This entry records a search among 9 single layers for an in-plane Young's modulus of 27.93 N/m, within 2.00 N/m. I run PET-OMat-S in UPET 0.3.1 for one candidate at a time.

Below is the mean nearest-neighbour distance of each candidate, taken from earlier calculations.

```
candidate  mean nearest-neighbour distance (Å)
HfO2                                     2.105
BSb                                      2.151
SiPbAs2                                  2.482
HfS2                                     2.552
CuSnO2                                   2.025
SnPbBr4                                  3.042
HfTiTe4                                  2.819
SbTeCl                                   2.924
BiBrO                                    2.638
```

I rely on a trend seen in earlier results for single layers: those with a larger mean nearest-neighbour distance mostly have a lower in-plane Young's modulus.

1. I start with HfO2, which gives 158.93 N/m.
2. The result is too high. Next is SnPbBr4, whose mean nearest-neighbour distance is larger at 3.042 Å, and it gives 14.48 N/m.
3. The last two results define a straight line that reaches the target at a mean nearest-neighbour distance of about 2.955 Å. Of the candidates not yet calculated, SbTeCl (2.924 Å) is closest, and its result is 29.13 N/m.

This is the crystal I was looking for.